### Al2GaInN4 (P3m1): setting the volume per atom by biaxial strain in the (0001) plane

The question is which biaxial strain in the (0001) plane brings the volume per atom of Al2GaInN4 (P3m1) to 12.27 Å³, within 0.04 Å³. Calculations with PBE in Quantum ESPRESSO 7.5 answer it. The available settings are -2, -1, 0, +1 and +2 %. No others can be run.

The search starts at 0 %. The result is 12.20 Å³.

The value so far is too low. It is known that stretching a crystal usually gives it more volume. This points to +1 %. The run there gave 12.38 Å³. The results for 0 % and +1 % straddle 12.27 Å³. These settings are neighbours. Neither result is close enough. 0 % gives the nearest value, 12.20 Å³. A straight line between the two results meets the target near +0.4 %.